Which of 9 crystals of the Cu3Au type that contain iron has a density of 8.41 g/cm³, within 0.20 g/cm³? The density is calculated with PBE in the unnamed code, one candidate at a time. The mean atomic mass, already known, is listed for each candidate:

```
candidate  mean atomic mass (u)
Fe3I                         74
FeC3                         23
Sc3Fe                        48
FeNi3                        58
Ca3Fe                        44
EuFe3                        80
YbFe3                        85
FeP3                         37
Cd3Fe                        98
```

For crystals of the Cu3Au type that contain iron, a higher mean atomic mass has mostly been found together with a higher density in earlier results. The next candidate was selected on this basis. First run, FeP3: density 4.68 g/cm³. This is too low, so a crystal with a higher mean atomic mass is taken next: Fe3I, with 74 u. It gives 8.11 g/cm³. Linear estimate: mean atomic mass about 77 u. The closest remaining candidate is EuFe3, at 80 u. Result: 8.53 g/cm³. This result meets the target of 8.41 g/cm³, so the crystal sought has been found, after three runs.